Which of 10 crystals of three elements has an effective electron mass of 0.284 mₑ, to within 0.050 mₑ? We calculate the effective electron mass for one candidate at a time, using r2SCAN in VASP.

From earlier calculations we already know the minimum direct gap of each candidate:

```
candidate,minimum direct gap (eV)
RbPt2S3 (R-3m),1.4
AlGa2As3 (P3m1),1.2
CuBiCl4 (R-3m),1.0
Al4SbP3 (P-43m),0.9
SiCO4 (P321),6.6
ScTaO4 (Pc),3.6
HfTiO4 (C2/m),3.8
InAgSe2 (I-42d),0.4
MgGeO3 (Cm),0.9
MgCd4Se5 (I-4m2),1.4
```

We can use earlier results for crystals of three elements here: those with a larger minimum direct gap mostly have a larger effective electron mass, so this guides the choice.

We start with SiCO4, whose effective electron mass comes out as 0.650 mₑ.

Too high. Following the rule of thumb, we move to a smaller minimum direct gap and try HfTiO4 (3.8 eV), which gives 3.214 mₑ.

The result for HfTiO4 has moved away from the target, against the rule of thumb, so minimum direct gap is not all that counts. We carry on with the search. We are above the target, so we go to InAgSe2, whose minimum direct gap is smaller at 0.4 eV. This gives 0.059 mₑ.

That falls short of the target, so we choose a candidate with a larger minimum direct gap, namely MgGeO3 at 0.9 eV. The calculation gives 0.298 mₑ.

That is close enough to the target of 0.284 mₑ, so the search ends with this crystal.